The question is which pressure brings the band gap of SrCdF4 (R-3m) to 4.38 eV within 0.02 eV. It is answered by runs with PBEsol in VASP. Runs are possible only at 0, 4, 8 and 12 GPa.

A first calculation at 0 GPa yields 4.06 eV. At the extreme setting of the first run, the value is too low. This leaves settings on one side only. The search moves to 8 GPa. It gives 4.37 eV. This meets the target of 4.38 eV. The search took two runs.